Among 14 crystals that contain yttrium, one with a density of 4.95 g/cm³ to within 0.10 g/cm³ was sought. Candidates were calculated one at a time with PET-MAD-S 1.6 in UPET 0.3.1. Each candidate's mean atomic mass, known before the search, is shown below.

| candidate | structure | mean atomic mass (u) |
|---|---|---|
| Y3Sc2InN6 | Cm | 46.29 |
| Y3ScGaInN6 | Cm | 48.35 |
| YTaO4 | P2/c | 55.64 |
| LaYNi2S6 | P4/mmm | 53.76 |
| YInN2 | P4/nmm | 57.94 |
| YSc3Al2N6 | Cm | 30.15 |
| YNiSb | half-Heusler | 89.79 |
| YAg | Cmcm | 98.39 |
| Y2O3 | P4_2/mcm | 45.16 |
| YRe2GeC | Cmcm | 109.19 |
| YIn3 | Cu3Au type | 108.34 |
| YSc2InN4 | I-4m2 | 43.71 |
| Y3Al3Ga2N8 | P3m1 | 37.45 |
| YSc4GaN6 | Cmmm | 35.21 |

Since, for crystals that contain yttrium, a higher mean atomic mass has mostly been found together with a higher density, this trend served as a guide for the choice. For YNiSb, the first candidate, the result is 7.06 g/cm³. Too high. A crystal with a lower mean atomic mass is chosen, YTaO4 (55.64 u), and gives 7.54 g/cm³. This step, to YTaO4, took the result away from the target despite the rule of thumb, and the mean atomic mass is therefore not all that matters. As the value is above the target, YSc4GaN6 is chosen next for its lower mean atomic mass of 35.21 u, and it gives 5.01 g/cm³. This crystal is therefore the one sought, and the search ends here.